Matching a wanted band gap within crystals that contain antimony

Which of 13 crystals that contain antimony has a band gap of 1.05 eV, within 0.04 eV? The band gap is calculated with rSCAN in VASP 6.6.1, one candidate at a time. Geometries come from a prior relaxation with PBEsol.

Known mean atomic mass of the candidates:

| candidate | structure | mean atomic mass (u) |
|---|---|---|
| CaZnCdSb2 | P3m1 | 92.3 |
| Ga5InSb3As3 | Cm | 87.8 |
| AlGa2SbP2 | Cm | 58.4 |
| AlGa5Sb6 | Cm | 92.2 |
| NiCuSb2 | P-3m1 | 91.4 |
| InBSbAs | R3m | 80.6 |
| Ga2In4Sb3P3 | C2 | 88.1 |
| LuNiSb | half-Heusler | 118.5 |
| CaPbSb4O12 | P-31m | 51.5 |
| Sb4Te3Se3 | C2/m | 110.7 |
| Ag3SbTe4 | Pm-3m | 119.5 |
| YNiSb | half-Heusler | 89.8 |
| RbLuMg4Sb4 | P2/m | 84.5 |

Among crystals that contain antimony, those with a higher mean atomic mass have mostly had a smaller band gap in earlier results, and the choice of candidates follows this. YNiSb comes first and gives 0.39 eV. Since the value is too low, the search moves to a lower mean atomic mass: InBSbAs (80.6 u), giving 0.00 eV. With InBSbAs, the result moves away from the target despite its mean atomic mass. The search proceeds. To bring the value up, CaPbSb4O12 with a lower mean atomic mass (51.5 u) is calculated next: 2.92 eV. To bring the value down, AlGa2SbP2 with a higher mean atomic mass (58.4 u) is calculated next: 1.05 eV. This crystal meets the target 1.05 eV within the tolerance and ends the search after four runs.